At which biaxial strain in the plane normal to [001] does the pressure of Ti (hcp) come to -1.9 GPa, to within 0.2 GPa? We answer this question with LDA calculations in the unnamed plane-wave code. Runs may be carried out at -3, -2.5, -2, -1.5, -1, -0.5, +0.5, +1, +1.5, +2, +2.5 and +3 %, and at no other settings.

We begin at -1.5 %, which yields 2.0 GPa. As the value found so far is too high and stretching a crystal lowers the pressure in it, the search continues with +1 %. The result at this setting is -1.3 GPa. A straight line through the last two runs reaches the target at about +1.45 %. The nearest available setting is +1.5 %, which gives -1.9 GPa. The result therefore meets the target within the tolerance. In total, three runs were needed.

The following table gathers the runs just described, arranged in the order in which they were performed.

| strain (%) | pressure (GPa) |
|---|---|
| -1.5 | 2.0 |
| 1 | -1.3 |
| 1.5 | -1.9 |